Searching crystals that contain indium for a chosen band gap

We look for the crystal among 11 crystals that contain indium whose band gap is 0.29 eV, within 0.06 eV, and calculate the band gap of one candidate at a time with SCAN in VASP. Before these calculations, the crystal structures had been relaxed with PBE. The table below lists the mean atomic mass of each candidate, which is already known.

| candidate | mean atomic mass (u) |
|---|---|
| Al6InSb7 (R3m) | 80.65 |
| In3Sb2P (I4/mmm) | 103.16 |
| GaIn2Sb2As (Imm2) | 102.97 |
| In3Cu5O4 (C2/m) | 60.52 |
| ScInCdO4 (R3m) | 48.03 |
| Al3Ga3In2N8 (P-4) | 39.49 |
| In5BSbAs4P (Pm) | 86.44 |
| ScGa3In2N6 (Cm) | 47.32 |
| InAlN2 (P4/mmm) | 42.45 |
| InN (zinc blende) | 64.41 |
| InAgS2 (R-3m) | 71.70 |

The search draws on a trend among crystals that contain indium: in earlier results, those with a higher mean atomic mass mostly show a smaller band gap.

The first candidate is In3Sb2P, and its band gap is 0.00 eV. That is too low, so the next candidate has a lower mean atomic mass: In5BSbAs4P, at 86.44 u. It gives 0.00 eV. The result falls short of the target. We turn to a crystal with a lower mean atomic mass, InAgS2 with 71.70 u, and obtain 0.28 eV. This crystal is the one the search looks for, so the search ends.